I search 12 films that contain tungsten for a surface energy of 2.15 J/m² ± 0.08 J/m², calculating one candidate after another with LDA in VASP. I start from the mean nearest-neighbour distances of the candidates, which earlier calculations provide:

```
candidate       crystal structure    film  mean nearest-neighbour distance (Å)
NbW2CN2(11-20)              P-6m2   8.7 Å                               2.1072
TaV2W3(010)                  Cmmm   4.4 Å                               2.5391
WMo4(110)                    I4/m   9.9 Å                               2.6105
WMoN2(100)                   Pnnm   7.3 Å                               2.0898
NbWMo(010)                   Fmm2   6.7 Å                               2.6957
AlCoW(0001)                P3_112   4.3 Å                               2.4323
WP2(010)                   Cmc2_1  11.1 Å                               2.2672
WMoSi4(100)                  C2/m   7.8 Å                               2.5176
IrWO4(010)                   Cmmm  13.3 Å                               1.9472
WN(11-20)                 WC type   8.5 Å                               2.1117
TaW5(100)                    P2/m   8.2 Å                               2.5800
W3Mo2(100)                   C2/m  12.8 Å                               2.6136
```

Among films that contain tungsten, a larger mean nearest-neighbour distance has mostly gone with a higher surface energy in earlier results. This guides which candidate I try next.

Starting with NbWMo(010), I obtain 3.26 J/m². The result is above the target. Next is AlCoW(0001), whose mean nearest-neighbour distance is smaller at 2.4323 Å. It gives 2.10 J/m². That puts it within the tolerance of the target, so this is the crystal sought, found after two runs.